**The density across crystals that contain tungsten: finding a match**

Here the question is which crystal among 10 crystals that contain tungsten reaches a density of 6.7 g/cm³, within 0.2 g/cm³. We calculate the density candidate by candidate with LDA in SIESTA.

The mean atomic mass of every candidate is known in advance and is given in the following table.

| candidate | structure | mean atomic mass (u) |
|---|---|---|
| WSe2 | P4_2/mnm | 113.93 |
| TiW | Cmmm | 115.85 |
| WS2 | Pa-3 | 82.65 |
| TaW2CN2 | Cm | 98.11 |
| TaWTe2S2 | Pm | 114.02 |
| Fe3Co2Ni2W | Cmm2 | 73.33 |
| NbW2MoS8 | P-6m2 | 67.75 |
| W2Te2SeS | P3m1 | 122.32 |
| KCaNbWO6 | F-43m | 45.19 |
| WMoSe6 | Amm2 | 94.20 |

Among crystals that contain tungsten, earlier results show that the density is mostly higher when the mean atomic mass is higher, which gives us a sensible order in which to test the candidates.

We begin the search with Fe3Co2Ni2W, obtaining a density of 11.4 g/cm³. Because the value is above the target, we look for a lower mean atomic mass and take KCaNbWO6 (45.19 u). Its result is 6.2 g/cm³. The result lies below the target. Following the rule of thumb, we pick a crystal whose mean atomic mass is higher, namely NbW2MoS8 (67.75 u), and obtain 6.5 g/cm³. That makes this crystal the one sought, and no further candidates need to be checked.